Among 11 crystals with the zinc-blende structure, which one reaches a lattice parameter a of 5.47 Å, within 0.09 Å? Candidates are calculated one by one with LAK in VASP.

The table lists the known mean atomic mass for each candidate.

| candidate | mean atomic mass (u) |
|---|---|
| AlN | 20 |
| InAs | 95 |
| BN | 12 |
| CdS | 72 |
| InP | 73 |
| CdTe | 120 |
| HgS | 116 |
| MgTe | 76 |
| AlP | 29 |
| SiC | 20 |
| BeTe | 68 |

To pick the next candidate, it helps that earlier results for crystals with the zinc-blende structure show the lattice parameter a mostly rising with the mean atomic mass: a higher mean atomic mass tends to mean a larger lattice parameter a.

The first candidate is InAs, and its lattice parameter a comes out as 6.21 Å.

That is too high, so a crystal with a lower mean atomic mass comes next: CdS, whose mean atomic mass is 72 u. It gives 5.97 Å.

Since the result is above the target, I picked BeTe, with a lower mean atomic mass of 68 u, and got 5.72 Å.

To bring the value down, AlP is next, as its mean atomic mass is lower (29 u). The result is 5.50 Å.

With that, the search is over, since this crystal meets the target within tolerance.